We want to find the biaxial strain in the (001) plane at which AlInCu2O4 (C2/m) has a maximum zone-centre phonon frequency without LO shift of 656.6 cm⁻¹, allowing 1.0 cm⁻¹ either way. Each run is a calculation with SevenNet-0 in SevenNet. Runs are available at -1, -0.5, 0, +0.5 and +1 % and at no other settings.

To begin, we try 0 %. The result is 670.6 cm⁻¹. The value is above the target, but a single run does not show the direction. A second run at +1 % gives 656.0 cm⁻¹. This is within the tolerance of the target, so the search ends here after two runs. An interpolation between the runs puts the exact target of 656.6 cm⁻¹ at about +0.959 %.